# Dependence of the band gap of SrZrO3 (Pnma) on share of Sr replaced by Ba

The question was at which share of Sr replaced by Ba the band gap of SrZrO3 (Pnma) comes to 3.559 eV, within 0.020 eV. We answered it with PBE calculations in CP2K. The accessible settings are restricted to 0, 25, 50, 75 and 100 %.

The initial run at 25 % resulted in 3.593 eV. Since one run alone gives no direction and the value was too high, a second run followed at 75 %. It yielded 3.346 eV. Because the target lies between the results for 25 % and 75 %, we chose 50 % in between. This run gave 3.552 eV. This lies within the tolerance of the target value. No further runs are needed.